Task: find the strain along [1-100] under uniaxial stress that gave WSi2 (P6_222) a uniaxial stress of −3.0 GPa, to within 0.7 GPa. The calculations were done with r2SCAN in VASP 6.6.1. Calculations were limited to the settings -1.6, -0.8, +0.8 and +1.6 %.

Starting at −1.6 %, we found −7.1 GPa. Given a value that was too low, and given that more stretching needs more tensile stress, the search moved to +0.8 %. The calculation returned 3.1 GPa. The linear estimate from the last two runs was about −0.64 %. The closest setting available was −0.8 %, and it gave −3.4 GPa. At −0.8 %, the value of −3.4 GPa met the target, and three runs had been needed in all.

All runs from this exercise are collected in the following table in the order in which they were made.

```json
[
  {"strain (%)": -1.6, "uniaxial stress (GPa)": -7.1},
  {"strain (%)": 0.8, "uniaxial stress (GPa)": 3.1},
  {"strain (%)": -0.8, "uniaxial stress (GPa)": -3.4}
]
```